**Adjusting the biaxial strain in the (001) plane to obtain a chosen density of states near the Fermi level for FeNi2Pt (Pmmm)**

This part of the report searches for the biaxial strain in the (001) plane that gives FeNi2Pt (Pmmm) a density of states near the Fermi level of 1.099 states/eV per atom, within 0.006 states/eV per atom, based on calculations with WC in GPAW. All calculations were done on structures that had previously been relaxed with PBEsol. Only the settings -0.8, 0, +0.8 and +1.6 % were available for the runs.

At 0 %, the first calculation gives 1.063 states/eV per atom. This value is lower than the target, and to find out which way to go a second run was made at -0.8 %, which gives 1.026 states/eV per atom.

Drawing a straight line through the last two results, the target would be reached at about +0.78 %. The closest setting available is +0.8 %, and it gives 1.101 states/eV per atom. That is within the tolerance, so this run concluded the search.